The aim is to find the pressure at which MgAlInO4 (R3m) attains a mean nearest-neighbour distance of 1.950 Å, to within 0.001 Å. Calculations with PBE in VASP 6.6.1 provide the answer. Runs are available at 0, 1.5, 3 and 4.5 GPa and at no other settings.

Starting at 0 GPa, we find 1.960 Å. The current result is too high, and pressure usually brings the atoms closer together. The next run therefore uses 1.5 GPa and yields 1.954 Å. A linear estimate places the target at about 2.5 GPa. Taking the nearest available setting, 3 GPa, we obtain 1.948 Å. Neither 1.5 GPa nor 3 GPa brings the result within the tolerance, although the target of 1.950 Å lies between their values. The search therefore reports 3 GPa as the closest, with 1.948 Å, and estimates from a straight line between the two that the target lies at about 2.5 GPa.